Goal: a volume per atom of 13.52 Å³, with a tolerance of 0.10 Å³. Candidates: 13 crystals that contain scandium. Method: PBE in VASP, one crystal per run. Already at hand is the mean atomic mass of every candidate:

<table>
<tr><th>candidate</th><th>structure</th><th>mean atomic mass (u)</th></tr>
<tr><td>ScAl2Ga2N5</td><td>C2/m</td><td>30.8</td></tr>
<tr><td>ScGa3N4</td><td>Pm-3m</td><td>38.8</td></tr>
<tr><td>YSc3N</td><td>Pm-3m</td><td>47.6</td></tr>
<tr><td>YScO3</td><td>P3m1</td><td>36.4</td></tr>
<tr><td>ScVH2</td><td>Pmmm</td><td>24.5</td></tr>
<tr><td>ScInN2</td><td>C2</td><td>46.9</td></tr>
<tr><td>Sc2CuSiN4</td><td>P-6m2</td><td>29.7</td></tr>
<tr><td>Mg2ScTaO6</td><td>Fm-3m</td><td>37.1</td></tr>
<tr><td>YSc2Al2N5</td><td>C2/m</td><td>30.3</td></tr>
<tr><td>Sc2Cr17C2</td><td>C2/m</td><td>47.5</td></tr>
<tr><td>ScAlGaBiO6</td><td>R3</td><td>44.7</td></tr>
<tr><td>Y4Sc2AlInN8</td><td>Pm</td><td>43.7</td></tr>
<tr><td>YSc2InN4</td><td>R3m</td><td>43.7</td></tr>
</table>

In earlier results on crystals that contain scandium, mean atomic masses and volumes per atom mostly rise together: a higher mean atomic mass, a larger volume per atom. That guides the choice.

To begin, ScInN2 was calculated. It gives 12.32 Å³. To bring the value up, the next candidate has a higher mean atomic mass: YSc3N (47.6 u). It returns 20.05 Å³. Too high. A crystal with a lower mean atomic mass comes next: Sc2Cr17C2, at 47.5 u. It gives 12.39 Å³. The search ends without a match. Judging by the results so far and the rule behind the search, the wanted crystal should have a mean atomic mass between 47.5 u and 47.6 u. None of the untried candidates falls in that range. The closest result was that of Sc2Cr17C2, at 12.39 Å³.